This search asks which biaxial strain in its plane gives TaSe2 (single layer) a work function of 5.45 eV, to within 0.01 eV. Each step is a PBE+SOC calculation in GPAW. The structures come from an earlier relaxation with PBE. Only the settings -1.2, 0, +1.2 and +2.4 % are available for calculation.

At 0 %, the calculation returns 5.37 eV.

We are below the target but cannot yet tell which way to move, so the next run uses −1.2 % and returns 5.32 eV.

A linear estimate from the last two results points to about +1.9 %. We run the closest setting, +2.4 %, and get 5.45 eV.

The value falls inside the tolerance around the target, which ends the search after three runs.